A wanted band gap among crystals that contain potassium: work so far

Among 13 crystals that contain potassium, I am looking for one with a band gap of 7.164 eV, within 0.300 eV. I calculate the band gap one candidate at a time with PBE in FLEUR. I did not relax the structures in this step. They come from an earlier relaxation with PBEsol.

The following table lists the known mean atomic mass for each candidate.

```
candidate,structure,mean atomic mass (u)
RbKMg2F6,P4/mmm,28.7
RbKAl2F8,Cmmm,27.5
CsKCl2,P4/mmm,60.7
KTaO3,cubic perovskite,53.6
KTaSe3,cubic perovskite,91.4
KAlAgF5,Pmmm,33.6
K2SnCl6,Fm-3m,45.5
K3Sb,Fm-3m,59.8
KNa,CsCl type,31.0
K3BrCl2,I4/mmm,44.7
K2AuBiI6,Fm-3m,124.6
K2Te,antifluorite,68.6
Rb2KScF6,Fm-3m,36.9
```

Earlier results for crystals that contain potassium indicate that the band gap tends to be smaller when the mean atomic mass is higher, so I chose candidates with this in mind.

1. The first candidate is K3Sb, with a band gap of 0.879 eV.
2. The value is too low. So the next pick is RbKAl2F8, whose mean atomic mass is lower, at 27.5 u. It gives 7.206 eV.

This meets the target: RbKAl2F8 gives 7.206 eV, after two runs in total.